For SiGe5N8 (Pm), the task is to tune the pressure until the density is 5.3 g/cm³, within 0.1 g/cm³. Each setting is calculated with PET-OMat-S in UPET. The available settings are 0, 5, 10 and 20 GPa, and any answer must come from this list.

Our first calculation was done at 10 GPa. It gives 5.1 g/cm³.

Our current value was too low. Physics helps here: pressure raises the density. That fixes the side of the next setting, 20 GPa, and the run there gave 5.3 g/cm³.

The value is within the tolerance, and we stopped the search at this point, after two runs in total.